Screening crystals of space group Imm2 for a target maximum zone-centre phonon frequency without LO shift

One by one, 12 crystals of space group Imm2 can be calculated with PBE in CP2K. The question is which of them has a maximum zone-centre phonon frequency without LO shift of 407.8 cm⁻¹, within 20.0 cm⁻¹. Earlier calculations supply one number per candidate, the volume per atom:

```
candidate  volume per atom (Å³)
AlIn2Sb3                   34.6
AlGa2Sb3                   30.3
In3As2P                    28.8
TaNbBi2                    23.7
Al3Sb2As                   27.9
AlGa2As2P                  22.8
Ga3As2P                    22.9
YScAlN3                    11.8
GeSn3Pb2                   36.8
YScGaN3                    12.2
TiMoN2                      9.9
Si2Ge2PbC                  22.1
```

Among crystals of space group Imm2, a larger volume per atom has mostly gone with a lower maximum zone-centre phonon frequency without LO shift in earlier results, and the search uses this to pick candidates.

The search starts with TiMoN2, whose maximum zone-centre phonon frequency without LO shift turns out to be 611.3 cm⁻¹. The result is too high. Aiming lower, we pick a candidate with a larger volume per atom, namely Si2Ge2PbC with 22.1 Å³, and obtain 896.4 cm⁻¹. Against the rule of thumb, Si2Ge2PbC takes us further from the target. The volume per atom is evidently not the only thing that counts, and the search continues. Since the result is too high, the search turns to GeSn3Pb2, whose volume per atom is larger at 36.8 Å³. Its result is 180.2 cm⁻¹. A straight-line estimate from the last two runs calls for a volume per atom of around 32.1 Å³. Next comes AlGa2Sb3, the nearest remaining candidate at 30.3 Å³, which gives 306.0 cm⁻¹. A straight line through the last two results puts the target at a volume per atom of about 25.0 Å³. Of the crystals left, TaNbBi2 comes nearest, at 23.7 Å³, and gives 197.0 cm⁻¹. Contrary to the rule of thumb, TaNbBi2 lands further from the target, a sign that volume per atom alone does not decide the outcome. We go on. Since the result is too low, the search turns to AlGa2As2P, whose volume per atom is smaller at 22.8 Å³. Its result is 401.9 cm⁻¹. This crystal meets the target, and the search stops here.